In this exercise we look for the strain along [111] under uniaxial stress at which Li3Bi (Fm-3m) has a density of 5.09 g/cm³, within 0.01 g/cm³. The calculations are done with PET-OMat-S in UPET 0.3.1. Runs are available only at -2.25, -1.5, -0.75 and 0 %, and no intermediate settings may be used.

We begin at -0.75 % and obtain 5.06 g/cm³. So far the value is too low. Since stretching a crystal usually lowers its density, the next setting should lie on the side that corrects this, and we therefore try -1.5 %, which gives 5.09 g/cm³. That is close enough to 5.09 g/cm³ to meet the tolerance, and the search is therefore finished.